We searched 12 sheets that contain hafnium for a net spin moment per atom of 0.192 μB within 0.006 μB, calculating one candidate at a time with PBEsol in VASP 6.6.1.

The mean nearest-neighbour distance of each candidate is known from earlier calculations and listed below.

\begin{tabular}{lr}
\hline
candidate & mean nearest-neighbour distance (Å) \\
\hline
ZrHfVSe6 & 2.67 \\
HfVSe4 & 2.54 \\
Hf2V2Se5S3 & 2.47 \\
HfVTe2Se2 & 2.60 \\
HfVO4 & 1.97 \\
ZrHfV2Se5S3 & 2.47 \\
HfVTe4 & 2.75 \\
Hf3VS8 & 2.44 \\
HfVS4 & 2.40 \\
Hf4VSnS12 & 2.47 \\
HfTiMoS6 & 2.43 \\
HfVSe2S2 & 2.45 \\
\hline
\end{tabular}

For sheets that contain hafnium, earlier results mostly pair a larger mean nearest-neighbour distance with a larger net spin moment per atom, and this guides the search.

The first candidate is ZrHfV2Se5S3, with a net spin moment per atom of 0.157 μB.

Too low. Next is HfVTe2Se2, with the larger mean nearest-neighbour distance of 2.60 Å, giving 0.234 μB.

From a straight line through the last two points, the mean nearest-neighbour distance should be near 2.53 Å. We choose HfVSe4, with 2.54 Å, and obtain 0.192 μB.

The result is within tolerance, so this is the crystal sought, and the search ends after three runs.